# The volume per atom of AlNi (CsCl type) as a function of biaxial strain in the (001) plane

For AlNi (CsCl type), the biaxial strain in the (001) plane is sought at which the volume per atom equals 12.168 Å³ to within 0.006 Å³. The calculations employ PBE and were run in VASP. It should be noted that results can be obtained only at -1, -0.5, 0, +0.5 and +1 %.

The initial run was made at 0 % and produced 12.105 Å³. It is established that stretching a crystal usually gives it more volume. Given that the value so far is too low, the next setting to examine is +0.5 %, and its result is 12.134 Å³. A straight line through the last two runs reaches the target at about +1.09 %. The nearest available setting is +1 %, which gave 12.171 Å³. This value agrees with the target of 12.168 Å³ within the tolerance, and the search ends here.